Picking a crystal from the crystals of space group P3m1 that contain sulfur by its band gap

Goal: among 10 crystals of space group P3m1 that contain sulfur, one with a band gap of 1.12 eV, within 0.07 eV. I run PBEsol in GPAW 26.7.0 on the candidates one after the other. The structures are not relaxed at this level. I took them from a PBE relaxation done beforehand. I list the known mean atomic mass of every candidate here:

| candidate | mean atomic mass (u) |
|---|---|
| Zn3Se2S | 64.36 |
| ZnCdSeS | 72.21 |
| Be3CdS4 | 33.46 |
| Mg2Pb4SeS5 | 93.06 |
| ZnS | 48.72 |
| Zn2CdHgS4 | 71.50 |
| Zn4Te2SeS | 78.47 |
| Cu2SeS | 59.53 |
| CdHg3S4 | 105.30 |
| Zn7CdS8 | 51.66 |

I go by a trend among crystals of space group P3m1 that contain sulfur: a higher mean atomic mass usually comes with a smaller band gap.

1. Starting with CdHg3S4, I get a band gap of 0.00 eV.
2. Below target. Next candidate: Zn2CdHgS4, mean atomic mass 71.50 u, which is lower. It gives 0.59 eV.
3. A straight line through the last two results puts the target at a mean atomic mass of about 41.14 u. Among those left, ZnS comes nearest (48.72 u), and it gives 1.88 eV.
4. Linear estimate: mean atomic mass about 62.14 u. Nearest remaining: Zn3Se2S, 64.36 u. Result: 1.17 eV.

Good enough: this crystal meets the target, and it took four runs.